### Pressure as a control parameter for the band gap of CdTe (wurtzite)

The aim was to identify the pressure at which CdTe (wurtzite) has a band gap of 0.657 eV, within 0.006 eV. To this end, PBE calculations were carried out with FLEUR. The search is limited to the values 0, 0.5, 1 and 1.5 GPa, at which calculations can be performed.

The search was started at 0 GPa, where 0.617 eV was found. The first run was performed at an end of the range of settings and fell short of the target. The remaining candidates therefore lay on one side only, and the calculation was repeated with 0.5 GPa, giving 0.658 eV. The search was completed after two runs, the setting 0.5 GPa giving 0.658 eV, which satisfies the target. Interpolation between the runs places a value of exactly 0.657 eV at about 0.488 GPa.